Screening films that contain molybdenum for a crystal with a given net spin moment per atom

Which of 14 films that contain molybdenum has a net spin moment per atom of 0.8 μB, within 0.1 μB? We calculate the net spin moment per atom one candidate at a time with PBEsol in GPAW.

The table below lists the density of states near the Fermi level for each candidate, taken from earlier calculations.

```json
[
  {"candidate": "TaWMo3C5(010)", "crystal structure": "–", "film": "14 Å, Ta at the surface", "DOS within 0.2 eV of the Fermi level (states/eV per atom)": 0.32},
  {"candidate": "VMo2Si5Ge(010)", "crystal structure": "Cm", "film": "6.8 Å", "DOS within 0.2 eV of the Fermi level (states/eV per atom)": 0.73},
  {"candidate": "FeCoMoB4(001)", "crystal structure": "–", "film": "12 Å, Fe at the surface", "DOS within 0.2 eV of the Fermi level (states/eV per atom)": 0.35},
  {"candidate": "Nb2Mo3Si10(100)", "crystal structure": "–", "film": "8 Å, Nb at the surface", "DOS within 0.2 eV of the Fermi level (states/eV per atom)": 0.57},
  {"candidate": "Fe2Co3Mo(010)", "crystal structure": "–", "film": "12 Å, Mo at the surface", "DOS within 0.2 eV of the Fermi level (states/eV per atom)": 1.23},
  {"candidate": "MnMo(010)", "crystal structure": "Cmmm", "film": "4.2 Å", "DOS within 0.2 eV of the Fermi level (states/eV per atom)": 1.42},
  {"candidate": "Fe7Mo2(001)", "crystal structure": "–", "film": "13 Å, Mo at the surface", "DOS within 0.2 eV of the Fermi level (states/eV per atom)": 1.03},
  {"candidate": "Co5Mo4Si6(110)", "crystal structure": "–", "film": "9 Å, Mo at the surface", "DOS within 0.2 eV of the Fermi level (states/eV per atom)": 0.94},
  {"candidate": "MnCoMoB4(001)", "crystal structure": "–", "film": "12 Å, Mn at the surface", "DOS within 0.2 eV of the Fermi level (states/eV per atom)": 0.42},
  {"candidate": "FePt2Mo(110)", "crystal structure": "P4/mmm", "film": "7.7 Å", "DOS within 0.2 eV of the Fermi level (states/eV per atom)": 0.87},
  {"candidate": "Cr3Mo2B10(11-20)", "crystal structure": "–", "film": "7 Å, Mo at the surface", "DOS within 0.2 eV of the Fermi level (states/eV per atom)": 0.68},
  {"candidate": "CrFe2MoSi4(001)", "crystal structure": "–", "film": "9 Å, Cr at the surface", "DOS within 0.2 eV of the Fermi level (states/eV per atom)": 0.76},
  {"candidate": "MoO2(100)", "crystal structure": "rutile", "film": "4.6 Å", "DOS within 0.2 eV of the Fermi level (states/eV per atom)": 0.73},
  {"candidate": "GaMo4S8(001)", "crystal structure": "F-43m", "film": "9.7 Å", "DOS within 0.2 eV of the Fermi level (states/eV per atom)": 0.41}
]
```

We choose candidates with one rule in mind: in earlier results for films that contain molybdenum, those with a higher density of states near the Fermi level mostly had a larger net spin moment per atom.

We start with Cr3Mo2B10(11-20). Its net spin moment per atom comes out as 0.1 μB. Because the result is too low, Fe7Mo2(001) is calculated next. Its density of states near the Fermi level of 1.03 states/eV per atom is higher, and it yields 1.6 μB. From the last two results, a linear estimate places the target at a density of states near the Fermi level of about 0.84 states/eV per atom. Among the candidates left, FePt2Mo(110) with 0.87 states/eV per atom is nearest. It gives 0.8 μB. That matches the target within the tolerance. This crystal is the one we were looking for.